# A target Debye temperature among crystals of space group C2/m

Target: a Debye temperature of 350.8 K, within 20.0 K, among 10 crystals of space group C2/m. Candidates were calculated one by one with PET-OMAD-S in UPET.

Earlier calculations give the mean nearest-neighbour distance of each candidate:

```
candidate,mean nearest-neighbour distance (Å)
GaAlSb2,2.797
Li2HF,1.990
Ta2NbC3,2.210
TaNb5C2N4,2.172
AlNi,2.441
YSc2Ga3N6,2.100
TaPd5,2.712
K3LaY2Te6,3.176
SrCa5,3.880
Li3In2CoO6,2.011
```

Earlier results for crystals of space group C2/m suggest that the Debye temperature is mostly lower where the mean nearest-neighbour distance is larger, and the search uses this as a guide.

Starting with YSc2Ga3N6, we obtain 649.1 K.

The result is above the target, so we moved to GaAlSb2, whose mean nearest-neighbour distance is larger at 2.797 Å. It gives 232.2 K.

A linear estimate from the last two points suggests a mean nearest-neighbour distance near 2.599 Å. The closest remaining candidate is TaPd5, at 2.712 Å, giving 341.2 K.

This meets the target of 350.8 K, so it is the crystal in question.